### Adjusting share of Pb replaced by Cd to reach a target lattice parameter a in PbTe (rock salt)

This section finds the share of Pb replaced by Cd at which the lattice parameter a of PbTe (rock salt) comes to 6.3210 Å, within 0.0200 Å, using calculations with r2SCAN in the unnamed plane-wave code. Calculations are available only at 0, 25, 50, 75 and 100 %.

The search begins at 0 %, which gives 6.5343 Å. The search began at the end of the range of settings, where the result came out too high. This leaves settings on one side only. With 25 % the calculation gives 6.4259 Å. A straight line through the last two runs reaches the target at about 49 %. The nearest available setting is 50 %, which gives 6.3171 Å. Since the value is now within the tolerance, no further runs are needed. The search took three runs in all.